To establish the biaxial strain in the (010) plane at which the mean nearest-neighbour distance of MgZn2CdS4 (Amm2) equaled 2.3877 Å to within 0.0020 Å, a series of r2SCAN calculations was run in VASP. Only the settings 0, +1.2, +2.4 and +3.6 % were available for the calculations.

The starting point was 0 %, with a result of 2.3817 Å.

The value obtained so far was too low. Since stretching a crystal usually moves its atoms apart, the search moved to +2.4 %, which gave 2.4013 Å.

Drawing a straight line through the last two points gave an estimate of about +0.7 %. The nearest available setting was +1.2 %, which gave 2.3914 Å.

No setting satisfied the tolerance. The target of 2.3877 Å fell between the results for 0 % and +1.2 %, which are neighbours among the available settings. +1.2 % gave the nearest value, 2.3914 Å. A straight-line interpolation between the two results reached the target at about +0.7 %.

For reference, the complete set of runs is tabulated below in the order of execution.

| strain (%) | mean nearest-neighbour distance (Å) |
|---|---|
| 0 | 2.3817 |
| 2.4 | 2.4013 |
| 1.2 | 2.3914 |